Which crystal has a minimum direct gap of 0.8 eV, within 0.2 eV? There are 12 crystals of space group C2/m to choose from. We calculate the minimum direct gap for one at a time, with HSE06@PBE in GPAW 26.7.0. The atomic positions and cells had already been relaxed with PBEsol.

The mean atomic mass is known in advance for each crystal. Here are the values.

```
candidate  mean atomic mass (u)
ZrSi2GeO8                 29.00
Si3SnO8                   27.58
GaInS3                    56.14
K2LaYTe4                 102.05
Al6GaInN8                 28.66
YGaInN3                   52.58
Ga2AsP                    61.34
WPb2O5                    84.78
Bi4PIO4                  105.78
Li2ZnGeO4                 26.99
Mg2N2O7                   17.15
CaMgC2N4                  18.05
```

Among crystals of space group C2/m, a higher mean atomic mass mostly goes with a smaller minimum direct gap. This is known from earlier results, and it guides our choice. The first candidate is CaMgC2N4. Its minimum direct gap comes out as 5.6 eV. Too high. We move to a higher mean atomic mass and choose K2LaYTe4 (102.05 u). This gives 2.2 eV. The result lies above the target. So we turn to Bi4PIO4, which has a higher mean atomic mass of 105.78 u. Its value is 0.8 eV. So this is the crystal we wanted. The search took three runs.